Runs with PET-OMat-S in UPET are used to find the biaxial strain in the (111) plane at which Ge (diamond) reaches a volume per atom of 23.210 Å³. A deviation of up to 0.080 Å³ is accepted. Calculations are available only at -2, -1, 0, +1 and +2 %.

Run 1 is at 0 % and gives 23.977 Å³. A result that is too high calls for a change of setting. The change is chosen because stretching a crystal usually gives it more volume. -1 % is taken next. It yields 23.584 Å³. By a straight line through the last two results, the target lies at about -2.0 %. Of the available settings, -2 % is nearest. It yields 23.191 Å³. The target of 23.210 Å³ is reached within the tolerance. The search ends after three runs.